The question here is which of 11 crystals of space group Cc has a band gap of 0.5 eV, within 0.1 eV. I calculated the band gap for one candidate at a time with r2SCAN in VASP. I took the structures from an earlier relaxation with PBEsol.

The candidates and their known mean atomic masses are as follows.

| candidate | mean atomic mass (u) |
|---|---|
| LiAsSe2 | 60.0 |
| SiO2 | 20.0 |
| Zn4SnS6 | 52.1 |
| GaIn2As3 | 87.4 |
| HfSiGeN4 | 47.9 |
| SiGe | 50.4 |
| TiSiP2O | 30.8 |
| Si5GeP8 | 32.9 |
| SiGeP2O | 35.7 |
| Mg2SiSnO6 | 29.1 |
| BaPBr | 82.7 |

Earlier results show a tendency among crystals of space group Cc: a higher mean atomic mass mostly goes with a smaller band gap. This served as a guide for the choice.

I began with SiO2, which gave 6.2 eV. To bring the value down, I chose GaIn2As3, whose mean atomic mass is higher at 87.4 u. Its result was 0.3 eV. From the last two results, a linear estimate pointed to a mean atomic mass of about 85.1 u. Among the remaining candidates, BaPBr was closest, with 82.7 u, and its result was 0.5 eV. With this result inside the tolerance, this crystal is the one sought, found after three runs.